# Screening crystals that contain nitrogen by their shear modulus

Out of 11 crystals that contain nitrogen, we look for a crystal whose shear modulus comes to 137.6 GPa, allowing 4.0 GPa. Its shear modulus is computed candidate by candidate with PET-OMat-S in UPET.

The formation energy of every candidate is already known from earlier calculations, as the following table shows.

```
candidate  structure  formation energy (eV/atom)
LiFeN         P6_3mc                     -0.3145
TiTaN           Cmmm                     -1.1157
ZrTi3CrN5         Cm                     -1.4692
ZrCr3N4         Cmmm                     -0.7679
Y2ScIn5N8         Pm                     -0.5204
HfTi2CN2        P3m1                     -1.4995
TaNbCrN3        P3m1                     -0.7743
Hf3VN4          Imm2                     -1.5310
ZnGeN2          R-3m                      0.1824
WMo5N6          C2/m                     -0.4533
Hf2TiCrN4      P-3m1                     -1.2098
```

In earlier results for crystals that contain nitrogen, a higher formation energy has mostly been accompanied by a lower shear modulus. We use this trend to decide which of the candidates to examine.

Taking LiFeN first, we obtain 33.8 GPa.

The result falls short of the target. We therefore choose HfTi2CN2, with its lower formation energy of -1.4995 eV/atom, and the calculation gives 163.4 GPa.

The linear estimate based on the two most recent results is a formation energy of about -1.2636 eV/atom. Hf2TiCrN4 comes closest among the remaining crystals, at -1.2098 eV/atom, and gives 128.1 GPa.

Since the value lies below the target, we turn to a crystal with a lower formation energy, namely ZrTi3CrN5 with -1.4692 eV/atom, and obtain 139.6 GPa.

Because this result meets the target of 137.6 GPa within the tolerance, this crystal is the one the search was after.